Target: a bulk modulus of 134 GPa, with a tolerance of 5 GPa. Candidates: 8 crystals with the spinel structure. Each is calculated in turn with PET-MAD-S 1.6 in UPET 0.3.1.

For each candidate, the volume per atom from earlier calculations is listed here.

| candidate | volume per atom (Å³) |
|---|---|
| CaIn2O4 | 14.236 |
| MgIn2O4 | 12.749 |
| Na2WS4 | 24.165 |
| ZrHf2N4 | 13.208 |
| ZnIn2O4 | 12.673 |
| In2CdO4 | 13.874 |
| MgAl2Se4 | 22.200 |
| Na2WSe4 | 27.819 |

Earlier results for crystals with the spinel structure point to a trend. A larger volume per atom mostly comes with a lower bulk modulus, so we pick candidates accordingly.

1. The first candidate is Na2WSe4, with a bulk modulus of 25 GPa.
2. That's too low, so next is a crystal with a smaller volume per atom: CaIn2O4, at 14.236 Å³. It gives 135 GPa.

That matches the target within the tolerance. This crystal is the one we were looking for.